Calculations with PBE in VASP 6.6.1 are used to determine the thickness of a film with (11-20) faces at which the ionisation energy of GaAlP2 (P3m1) equals 5.727 eV, within a tolerance of 0.008 eV. Only the settings 5.8, 7.8, 9.7 and 11.7 Å can be used in the calculations.

We begin at 7.8 Å and obtain 5.703 eV. This is too low. Since a single run does not show in which direction to proceed, a second run is made at 11.7 Å. It gives 5.568 eV. The last step went in the wrong direction, so the next run is made on the other side, at 5.8 Å. It gives 5.722 eV. This result lies within the tolerance of the target, and the search ends here.